Matching a target electron affinity within a set of films with (110) faces that contain selenium

Here we search among 13 films with (110) faces that contain selenium for a crystal with an electron affinity of 3.5 eV, give or take 0.1 eV. Each candidate is calculated separately with r2SCAN in GPAW 26.7.0.

The band gap of each candidate is already known from earlier calculations, and the table below lists it.

```
candidate        crystal structure    film  band gap (eV)
Cd3SeS2(110)                Cmc2_1   6.3 Å           2.32
Pb2SeS(110)                 P4/mmm  12.0 Å           1.50
MgPb2Te2Se(110)               I4mm   6.3 Å           1.00
SrSe(110)                rock salt   6.6 Å           1.56
Mg2SeS(110)                 P4/mmm  13.3 Å           2.97
Cd3TeSe2(110)               Cmc2_1   4.3 Å           2.55
Cd2TeSe(110)                Pmn2_1   8.0 Å           1.30
Na2Se(110)            antifluorite  14.5 Å           2.54
MgSe(110)              zinc blende  16.8 Å           3.37
GaCuSe2(110)                 I-42d   3.9 Å           2.31
Sr2SeS(110)                 P4/mmm  15.5 Å           2.84
PbSe(110)                rock salt  11.0 Å           0.27
InCuSe2(110)                 I-42d   8.2 Å           0.90
```

We can let earlier results guide the search. Among films with (110) faces that contain selenium, those with a larger band gap have mostly shown a smaller electron affinity.

For MgSe(110), the first candidate, the result is 3.1 eV. To bring the value up toward the target, we pick a crystal with a smaller band gap, namely Mg2SeS(110) with 2.97 eV. It yields 2.7 eV. With Mg2SeS(110), the value went the wrong way, so the band gap cannot be the only thing that counts. The search goes on. Since the result is too low, the next candidate should have a smaller band gap. GaCuSe2(110), at 2.31 eV, gives 3.5 eV. This crystal therefore meets the target of 3.5 eV within the tolerance, and the search stops after three runs.